**Picking a crystal from crystals of three elements to match a set maximum atomic spin moment**

The task is to pick from 9 crystals of three elements one whose maximum atomic spin moment is 3.056 μB, to within 0.200 μB. I run LDA calculations in Elk 10.4.9 for one candidate after another. All structures were first relaxed with PBEsol, and I used them as they were. From earlier calculations, the candidates have the following densities of states near the Fermi level.

```
candidate	structure	DOS within 0.2 eV of the Fermi level (states/eV per atom)
GaFe2Au	Heusler	1.01
AgPd2Ru	Heusler	1.21
TiNbO4	I-4m2	0.69
BaMn2As2	I4/mmm	0.37
NaVS2	R-3m	1.09
LiGdAg2	P4/mmm	0.85
MnNiSb	half-Heusler	0.27
Pr2SO2	P-3m1	3.80
EuCd2P2	P-3m1	0.21
```

Earlier results for crystals of three elements show that those with a higher density of states near the Fermi level mostly have a smaller maximum atomic spin moment. I use this to choose the next candidate. The first candidate is GaFe2Au. Its maximum atomic spin moment is 2.150 μB. The value is too low, so the next candidate is TiNbO4, with a lower density of states near the Fermi level of 0.69 states/eV per atom. It yields 0.000 μB. With TiNbO4 I went further from the target, contrary to the rule of thumb. The density of states near the Fermi level alone does not decide the matter, and I go on. To bring the value up I need a lower density of states near the Fermi level, so I calculate EuCd2P2 (0.21 states/eV per atom) and find 6.701 μB. A straight line through the last two results puts the target at a density of states near the Fermi level of about 0.47 states/eV per atom. Of the crystals left, BaMn2As2 comes nearest (0.37 states/eV per atom), and it gives 2.982 μB. This is the crystal I was looking for, found after four runs.